### Dependence of the mean nearest-neighbour distance of Ta2O5 (I4/mmm) on pressure

Calculations with MACE-MPA-0 in MACE are used to find the pressure that gives Ta2O5 (I4/mmm) a mean nearest-neighbour distance of 1.894 Å, with a tolerance of 0.001 Å. Runs are available at 0, 2.5, 5 and 7.5 GPa and at no intermediate or further settings.

The first calculation is done at 0 GPa and gives 1.914 Å. It is known that pressure usually brings the atoms closer together. With the current value too high, this points to 2.5 GPa as the next setting. The run gave 1.904 Å.

Drawing a straight line through the last two points puts the target near 5.0 GPa. The run at 5 GPa, the nearest available setting, gives 1.894 Å. This meets the target: at 5 GPa, the value is 1.894 Å.